Let us find, among 12 crystals that contain manganese, one whose Fermi velocity is 4.567 ×10⁵ m/s within 0.100 ×10⁵ m/s. We calculate the candidates one by one with revTPSS in VASP. Keep in mind that the geometries come from an earlier relaxation with PBE.

The table below gives the mean atomic mass of each candidate, which is known beforehand.

| candidate | mean atomic mass (u) |
|---|---|
| MnCoNi (P3m1) | 57.52 |
| Mn2ZnPd (P4/mmm) | 70.42 |
| Mn2ZnCu (P4/mmm) | 59.70 |
| MnZn3 (P-6m2) | 62.77 |
| Mn2ZnAu (P4/mmm) | 93.06 |
| Mn3Ge (Cu3Au type) | 59.36 |
| Mn2TeS (R3m) | 67.38 |
| Mn2CdHg (Heusler) | 105.72 |
| Mn2ZnAg (P4/mmm) | 70.78 |
| Mn2ZnCd (P4/mmm) | 71.92 |
| MnFe2 (CdI2 type) | 55.54 |
| MnTe (NiAs type) | 91.27 |

Earlier results for crystals that contain manganese show that those with a higher mean atomic mass mostly have a higher Fermi velocity. We use this to guide the choice. Starting with Mn2ZnCd, we get 3.388 ×10⁵ m/s. Being below the target, the result points to a higher mean atomic mass. For Mn2ZnAu (mean atomic mass 93.06 u), the calculation gave 5.166 ×10⁵ m/s. Using a linear estimate through the last two points, we aim for a mean atomic mass of about 85.94 u. That leads us to MnTe, with 91.27 u, and the result is 4.525 ×10⁵ m/s. So this crystal is the one we were looking for.